We search 11 single layers that contain sulfur for a minimum direct gap of 1.148 eV. The tolerance is 0.040 eV. Candidates are calculated one after the other with r2SCAN+rVV10 in VASP. Known values of mean nearest-neighbour distance from earlier calculations:

| candidate | mean nearest-neighbour distance (Å) |
|---|---|
| Sn2SeS3 | 2.59 |
| PdS2 | 2.17 |
| Bi2Se2S | 2.87 |
| W2TeS3 | 2.45 |
| ScBiTe2S | 2.89 |
| SnSeS | 2.62 |
| SnPS3 | 2.20 |
| GeSb2Te3S | 2.89 |
| GeSn2Se3S3 | 2.54 |
| WSeS | 2.45 |
| Mo2Se3S | 2.47 |

This trend holds for single layers that contain sulfur in earlier results: a larger mean nearest-neighbour distance mostly means a smaller minimum direct gap. It guides the next choice.

The first candidate is SnPS3. Its minimum direct gap comes out at 2.187 eV.

Too high, so a crystal with a larger mean nearest-neighbour distance is tried: Bi2Se2S, at 2.87 Å, which gives 1.518 eV.

This is too high, so a crystal with a larger mean nearest-neighbour distance is next: ScBiTe2S, with 2.89 Å. It gives 1.153 eV.

The tolerance is met. The search is complete after three runs.